## Finding the strain along [010] under uniaxial stress that gives Pb4TeSe2S (C2/m) a chosen density

We want to find the strain along [010] under uniaxial stress at which Pb4TeSe2S (C2/m) has a density of 8.247 g/cm³, with a tolerance of 0.004 g/cm³. To do this, we run PBEsol calculations in VASP 6.6.1 at several settings. The available settings are -1, 0, +1 and +2 %. Any answer therefore has to be one of these values.

Our first calculation is at +1 %. The result is 8.217 g/cm³. The result so far is too low. Since stretching a crystal usually lowers its density, the next setting should lie on the side that corrects this, so we ran -1 %, which gave 8.274 g/cm³. From a linear estimate based on the last two runs, about -0.1 % should reach the target. The closest setting available is 0 %, giving 8.245 g/cm³. The value is within the tolerance, which completes the search after three runs.